### Search over strain along [0001] under uniaxial stress for a target band gap in Zn2TeSe (R3m)

We have been determining, by calculation with RPBE in ABINIT, which strain along [0001] under uniaxial stress gives Zn2TeSe (R3m) a band gap of 0.66 eV to within 0.01 eV. The structures used here were relaxed beforehand with PBEsol. The calculations could only be carried out at -2, -1, 0, +1 and +2 %, so the answer has to be read from these settings.

At -2 %, the first calculation returned 0.81 eV. Since the first result was too high and had come from a setting at the edge of the range, every remaining candidate lay on a single side of it. The search moved to 0 %, and this run gave 0.75 eV.

A linear estimate from the latest two points places the target at roughly +3.0 %, and the run at the nearest setting, +2 %, returned 0.66 eV. Since this is within the tolerance, the search was complete.